# Finding the shear strain between [100] and [001] at which SiGe5N8 (I-4) reaches a target band gap

The question is at which shear strain between [100] and [001] the band gap of SiGe5N8 (I-4) reaches 1.760 eV, within 0.020 eV. We answer it with PBEsol calculations in VASP 6.6.1. Structure relaxation was done first, with PBE, and the values here build on those structures. Any run has to use one of 0, +2.25, +4.5 and +6.75 %. Settings in between are not available.

The first calculation is at 0 %, and it gives 1.947 eV. The first run used an end of the available range and gave a value above the target. Only settings on one side remain, so +4.5 % is run next. It gives 1.759 eV.

That is within the tolerance, so the search stops here. Exactly 1.760 eV lies, by interpolation, at about +4.48 %.